Screening crystals of space group C2/m by shear modulus

Using MACE-MPA-0+D3(BJ) in MACE, we searched among 11 crystals of space group C2/m for one whose shear modulus is 19 GPa, allowing a deviation of 2 GPa, and calculated the candidates one by one.

The table below lists the formation energy of the candidates, taken from calculations carried out earlier.

| candidate | formation energy (eV/atom) |
|---|---|
| Ga2S5 | −0.454 |
| Zn2AlGa2InO8 | −2.104 |
| Zn2GePb2O8 | −1.297 |
| AlIn2Cu3O6 | −1.542 |
| LiAsBr4 | −1.083 |
| MgZn6O7 | −1.696 |
| NaSc2AgO4 | −2.716 |
| ScAlCu2O4 | −2.320 |
| ZrSn3S8 | −0.804 |
| Hf2Zn2GeO8 | −2.509 |
| GaInS2 | −0.655 |

The selection was guided by the trend seen earlier for crystals of space group C2/m, in which a higher formation energy mostly comes with a lower shear modulus.

For AlIn2Cu3O6, the first candidate, the shear modulus turned out to be 44 GPa.

With the value above the target, we moved to GaInS2, whose formation energy of −0.655 eV/atom is higher, and found 24 GPa.

The result was too high. We therefore chose a candidate with a higher formation energy, Ga2S5 with −0.454 eV/atom, and obtained 18 GPa.

With this result the sought crystal had been found, and no further candidates were examined.